Screening crystals of space group Imm2 by maximum zone-centre phonon frequency without LO shift

The aim was to find which of 11 crystals of space group Imm2 had a maximum zone-centre phonon frequency without LO shift of 314.54 cm⁻¹, within 7.00 cm⁻¹. The maximum zone-centre phonon frequency without LO shift was calculated for one candidate at a time with PBEsol in GPAW. Each candidate's bulk modulus, as obtained in earlier calculations, is given in the following table.

```
candidate  bulk modulus (GPa)
AlGa2As3                 71.4
AlNiCu                  166.2
In5Sb2As3                50.8
Al3Sb2As                 59.3
MnCd2S3                  64.0
Al5SbAs4                 67.8
In5SbAs4                 53.7
Cd3Te2Se                 45.4
Zn2HgSeS2                67.9
ZnCdHgTe3                44.8
Nb2AsP                  190.5
```

Among crystals of space group Imm2, a higher bulk modulus had mostly gone with a higher maximum zone-centre phonon frequency without LO shift in earlier results. The search used this as a guide, within crystals of space group Imm2 only.

1. First, Cd3Te2Se was calculated. Its maximum zone-centre phonon frequency without LO shift came out as 181.17 cm⁻¹.
2. The result lay below the target. The next candidate, AlNiCu, had a higher bulk modulus (166.2 GPa) and gave 313.03 cm⁻¹.

With this result inside the tolerance, the crystal was identified and no further candidates were examined. The search used two runs.